Which strain along [010] under uniaxial stress brings the mean nearest-neighbour distance of Ce2Br3Cl3 (Pm) to 2.961 Å, within 0.002 Å? PET-OMat-S calculations in UPET are made at several settings to find out. Runs are available only at -3.6, -2.4, -1.2 and 0 %.

The run at 0 % comes first and gives 2.976 Å.

It is known that stretching a crystal usually moves its atoms apart. The value so far being too high, −2.4 % was chosen next and gave 2.948 Å.

A linear estimate points to roughly −1.3 %, so the next run is at the nearest setting, −1.2 %. It gives 2.962 Å.

This lies within the tolerance of the target, so the search ends.

The complete sequence of runs is given in the following table.

```
strain (%)  mean nearest-neighbour distance (Å)
0                                         2.976
−2.4                                      2.948
−1.2                                      2.962
```